The aim here is to find the pressure at which ZrHfO4 (P-4m2) has a band gap of 5.691 eV to within 0.006 eV. We address this with HSE06 in Quantum ESPRESSO. All structures were taken from an earlier relaxation with r2SCAN. Runs are available at 0, 2.5, 5 and 10 GPa and at no other settings.

Beginning at 0 GPa, we find 5.736 eV. Because the first run was already at a limit of the range and came out too high, the remaining choices all fall on one side. 2.5 GPa was next in line and produced 5.711 eV. The linear estimate based on the last two runs is about 4.5 GPa. Running at 5 GPa, the nearest setting on offer, gives 5.680 eV. None of the settings gives a result within the tolerance. The target, 5.691 eV, falls between the results for 2.5 GPa and 5 GPa, which sit next to each other in the list. Of these, 5 GPa comes closer, with 5.680 eV, while a straight-line estimate between the two gives about 4.1 GPa.